The strain along [001] under uniaxial stress is varied for Sn5O6 (P2_1/c). The aim is a transverse strain of −0.789 %, with a tolerance of 0.080 %. VASP 6.6.1 computes each run with PBE+D3(BJ). Only the following settings can be computed: -2, -1, +1 and +2 %.

At −2 %, the first run yields 0.874 %. The value so far is too high. We know that a crystal that is stretched in one direction usually shrinks across it. The next setting is therefore −1 %. It gives 0.402 %. The value moved toward the target but fell short of it. We go further, to +2 %. The result is −0.749 %. This matches the target of −0.789 % within the tolerance. The search ends after three runs.